Starting from 10 crystals that contain sulfur, candidates were calculated one by one with RS-DDH in VASP to find one with a minimum direct gap of 1.70 eV, within 0.06 eV. The structures used here had first been relaxed with r2SCAN.

The table below gives the known mean atomic mass of each candidate.

```
candidate     structure  mean atomic mass (u)
Cd3TeS2           I-4m2                 88.16
Zn3TeS2           I-4m2                 64.64
Be2SeS            I-42d                 32.26
BeCdSeS            Pmm2                 58.11
ZnCdSeS            Pmm2                 72.21
MgCdSeS            Pmm2                 61.94
MgCu2SiSe2S2       Fmm2                 50.19
Cd3HgS4            P3m1                 83.26
GaS                Pnnm                 50.89
HfS2             Pca2_1                 80.87
```

For crystals that contain sulfur, earlier results indicated that the minimum direct gap is mostly smaller where the mean atomic mass is higher. This was used to pick candidates. First, MgCdSeS was calculated, giving 2.87 eV. The result was above the target, and the next candidate was chosen with a higher mean atomic mass. This was Cd3TeS2 (88.16 u), which gave 1.32 eV. A straight line through the last two results put the target at a mean atomic mass of about 81.73 u. Of the crystals left, HfS2 came nearest (80.87 u), and it gave 2.04 eV. From the last two results, a straight line pointed to a mean atomic mass of about 84.31 u. The remaining crystal closest to this was Cd3HgS4, with 83.26 u. Its result was 1.67 eV. The value was within the tolerance, so this crystal was taken as the result of the search.